# AlRh (CsCl type): finding the pressure that gives the wanted density

To find the pressure at which the density of AlRh (CsCl type) comes to 8.292 g/cm³ (within 0.010 g/cm³), I ran AM05 calculations in VASP. Runs were only possible at 0, 1.5, 3, 4.5 and 6 GPa, so the answer is limited to those points.

I began at 0 GPa and got 8.237 g/cm³. Here the physics helps: pressure raises the density. With the current value too low, the search moves to 1.5 GPa, giving 8.294 g/cm³. That matches 8.292 g/cm³ within tolerance, so the search is done. Between the runs, an interpolation puts exactly 8.292 g/cm³ at roughly 1.45 GPa.